## Setting biaxial strain in the (001) plane for a target in-plane stress in AlGa7As5P3 (Cm)

The question is at which biaxial strain in the (001) plane the in-plane stress of AlGa7As5P3 (Cm) reaches -1.00 GPa, within 0.20 GPa. Calculations with PBEsol in Quantum ESPRESSO answer it. Runs are available only at the following settings: -1.6, -0.8, +0.8 and +1.6 %.

Run one is at -1.6 %. It gives -2.39 GPa. The value so far is too low. It is known that more stretching needs more tensile stress. The next setting is chosen on the side this points to. That setting is +0.8 %. It gives 1.12 GPa. By a linear estimate, the target lies near -0.65 %. The next run uses -0.8 %, which is nearest. It gives -1.12 GPa. This lies within the tolerance, and the search ends.